We seek the pressure that brings the band gap of MgZnIn4O8 (F-43m) to 1.524 eV. The tolerance is 0.010 eV. Calculations use PBE in GPAW. Calculations are available only at 0, 3, 6 and 9 GPa.

Run one uses 6 GPa and gives 1.708 eV. The value lies above the target. A second run, at 9 GPa, gives 1.792 eV and shows the direction. Drawing a straight line through the last two results points to about −0.6 GPa. At the nearest setting, 0 GPa, the result is 1.520 eV. The target is reached within the tolerance. In total, three runs were made.